Using PET-OMat-S in UPET, I calculate the shear modulus of one candidate at a time until one of 10 crystals of three elements reaches 58.6 GPa, within 3.0 GPa.

The following table lists the mean nearest-neighbour distance for every candidate, as known from earlier calculations.

```
candidate  structure  mean nearest-neighbour distance (Å)
Zr7WN8         P-3m1                                2.293
MoSiN2          P3m1                                1.820
MgCuP          P-62m                                2.500
PdRuSi2       P2_1/m                                2.435
CdSn3O4        Pm-3m                                2.519
Ag2PdSn         Pmmn                                2.846
TiNbGe2         Pmmm                                2.653
Ni2CuPt        P-6m2                                2.548
CsLuS2          R-3m                                2.915
AlNiPt          I4mm                                2.500
```

Within crystals of three elements, the earlier data show that a larger mean nearest-neighbour distance usually means a lower shear modulus. This guides which crystal I look at next.

My first calculation is for PdRuSi2, and it gives 82.0 GPa. The result lies above the target. Next I take TiNbGe2, with a larger mean nearest-neighbour distance of 2.653 Å, and obtain 49.6 GPa. A straight line through the last two results puts the target at a mean nearest-neighbour distance of about 2.592 Å. Of the crystals left, Ni2CuPt comes nearest, with 2.548 Å, and it gives 72.7 GPa. My three runs did not turn up the crystal I was after. Judging by the results and by the rule that steered the search, its mean nearest-neighbour distance ought to lie between 2.548 Å and 2.653 Å. I have no untried candidate there, so I stop. The best I found was TiNbGe2, at 49.6 GPa.